This search goes through 12 crystals of space group I-4m2 that contain phosphorus to find an elastic constant C11 of 149 GPa, within 3 GPa. One candidate is calculated at a time, using r2SCAN in VASP 6.6.1.

The table below gives the mean nearest-neighbour distance of every candidate, taken from earlier calculations.

```
candidate	mean nearest-neighbour distance (Å)
Ga3As2P	2.413
GaIn2Bi2P	2.682
Ga3AsP2	2.382
AlIn2AsP2	2.490
In3AsP2	2.577
Al2BAsP2	2.236
Al3AsP2	2.390
GaIn2As2P	2.520
Ga2InP3	2.402
AlIn2P3	2.467
Ga2BAsP2	2.228
Al2GaP3	2.366
```

Among crystals of space group I-4m2 that contain phosphorus, a larger mean nearest-neighbour distance mostly goes with a lower elastic constant C11, according to earlier results. The search uses this as a guide. AlIn2AsP2 is calculated first. The result is 131 GPa. The result is below the target. A crystal with a smaller mean nearest-neighbour distance is next, Ga2InP3 at 2.402 Å, and it gives 149 GPa. That matches the target of 149 GPa, so this is the crystal sought. The search stops here.